At what biaxial strain in the (10-10) plane does the volume per atom of Al2GaInP4 (R3m) come to 22.49 Å³, within 0.04 Å³? Calculations with MACE-MPA-0 in MACE answer this. Values exist only at -0.75, 0, +0.75 and +1.5 %, with no intermediate settings.

At 0 % the result is 22.16 Å³. The result is too low, and because stretching a crystal usually gives it more volume, the correction points toward +1.5 %. The run there gives 22.57 Å³.

With the target bracketed by 0 % and +1.5 %, a run at +0.75 % yields 22.37 Å³. Between the neighbouring settings +0.75 % and +1.5 %, the result passes 22.49 Å³, but neither setting comes within the tolerance. +1.5 % comes closest, with 22.57 Å³. A linear estimate puts the target at about +1.20 %.

The runs are tabulated below in order of execution.

```
strain (%)  volume per atom (Å³)
0                          22.16
1.5                        22.57
0.75                       22.37
```